We are looking among 11 films that contain oxygen for one with an electron affinity of 4.45 eV, give or take 0.10 eV. Candidates are calculated one by one with PBEsol in VASP.

We already have the band gap of every candidate from earlier calculations. The table sums it up.

| candidate | crystal structure | film | band gap (eV) |
|---|---|---|---|
| ZrHfO4(100) | Cmmm | 13.7 Å | 3.64 |
| MgZnCdO3(100) | Imm2 | 5.0 Å | 1.15 |
| MgO(110) | rock salt | 14.9 Å | 2.17 |
| TaBO4(110) | I4_1/amd | 4.4 Å | 2.95 |
| CaMgO4(001) | P2_1/c | 5.2 Å | 3.13 |
| ScAuO2(10-10) | P6_3/mmc | 8.4 Å | 1.91 |
| LiGaO2(001) | I4_1/amd | 6.4 Å | 1.27 |
| HfSiO4(110) | F-43m | 5.8 Å | 0.93 |
| SnSO(001) | P2_13 | 5.7 Å | 0.55 |
| TaAlO4(100) | C2/m | 11.6 Å | 3.89 |
| Mg3Zn2O5(100) | C2/m | 13.0 Å | 0.21 |

Earlier work on films that contain oxygen gives a useful rule of thumb: larger band gap, mostly smaller electron affinity. That is what steers the next pick.

The first candidate is MgZnCdO3(100), and its electron affinity comes out at 4.29 eV. Below target, so on to HfSiO4(110), where the band gap is smaller (0.93 eV). It gives 4.44 eV. This is the crystal we were looking for, so the search stops after two runs.